We determine, with PBE calculations in Quantum ESPRESSO 7.5, the share of As replaced by Sb that brings the formation energy of Al2Ga3As4P (Cm) to -0.346 eV/atom within 0.010 eV/atom. Calculations are available only at 0, 25, 50, 75 and 100 %.

The search begins at 50 %, with a result of -0.295 eV/atom. This lies above the target, and the direction is not yet known. The second run, at 0 %, gives -0.418 eV/atom. A linear estimate from the last two runs places the target near 29 %. The closest setting that can be run is 25 %, and it gives -0.343 eV/atom. The target value -0.346 eV/atom is reached within the tolerance, which ends the search.